## Workflow record: lattice parameter c of GaInSbAs (C2/m) controlled by pressure

Runs with PET-OMAD-S in UPET 0.3.1 were made to find the pressure at which GaInSbAs (C2/m) had a lattice parameter c of 5.837 Å, within 0.007 Å. The workflow allowed runs at 0, 2, 4 and 6 GPa and at no other settings.

The search began at 0 GPa, which gave 5.987 Å. At this point the result was too high. It is known that pressure usually shortens the lattice parameters. The search therefore moved to 4 GPa, which gave 5.884 Å. A straight line through the last two runs reached the target at about 5.8 GPa. The nearest setting available was 6 GPa, which gave 5.842 Å. With the result within the tolerance around the target of 5.837 Å, the search was complete after three runs.